The aim is to find which of 14 crystals that contain tin has a Debye temperature of 836 K to within 20 K. Candidates are taken one at a time and calculated with LDA in the unnamed plane-wave code.

From earlier calculations, the mean nearest-neighbour distance of each candidate is already known. The values are listed below.

```json
[
  {"candidate": "WMo2Sn6 (C222)", "mean nearest-neighbour distance (Å)": 2.86},
  {"candidate": "CaSn2PbO6 (P4/mmm)", "mean nearest-neighbour distance (Å)": 2.16},
  {"candidate": "W2MoSn6 (C222)", "mean nearest-neighbour distance (Å)": 2.86},
  {"candidate": "GeSn3 (P2/m)", "mean nearest-neighbour distance (Å)": 2.65},
  {"candidate": "SrSn2PbO6 (P4/mmm)", "mean nearest-neighbour distance (Å)": 2.18},
  {"candidate": "GeSn3Se2S6 (C2/m)", "mean nearest-neighbour distance (Å)": 2.50},
  {"candidate": "Si7Ge3SnC5 (Cm)", "mean nearest-neighbour distance (Å)": 2.01},
  {"candidate": "Si7GeSnC7 (R3m)", "mean nearest-neighbour distance (Å)": 1.94},
  {"candidate": "Si3SnC4 (P-43m)", "mean nearest-neighbour distance (Å)": 1.93},
  {"candidate": "Si7SnC8 (F-43m)", "mean nearest-neighbour distance (Å)": 1.89},
  {"candidate": "Si7Ge8Sn (F-43m)", "mean nearest-neighbour distance (Å)": 2.39},
  {"candidate": "HfSnPb2O6 (C2/m)", "mean nearest-neighbour distance (Å)": 2.15},
  {"candidate": "GeSnPb2Se4 (P4/mmm)", "mean nearest-neighbour distance (Å)": 2.95},
  {"candidate": "Sn2Pb2Se3S (I4/mmm)", "mean nearest-neighbour distance (Å)": 2.94}
]
```

In crystals that contain tin, as earlier results show, the Debye temperature mostly decreases as the mean nearest-neighbour distance becomes larger. This served as our guide in the search.

1. First we calculate GeSn3Se2S6 and obtain 284 K.
2. Since the value is too low, the next choice is Si7SnC8, with a smaller mean nearest-neighbour distance of 1.89 Å. Its result is 970 K.
3. The next candidate is chosen with a straight line through the last two results, which meets the target at a mean nearest-neighbour distance of about 2.01 Å. This is closest to Si7Ge3SnC5 (2.01 Å), which gives 584 K.
4. A straight-line estimate through the latest two results gives a mean nearest-neighbour distance of about 1.93 Å. Of the candidates not yet calculated, Si3SnC4 lies nearest, at 1.93 Å, and yields 844 K.

That matches the target of 836 K, and the search stops after four runs.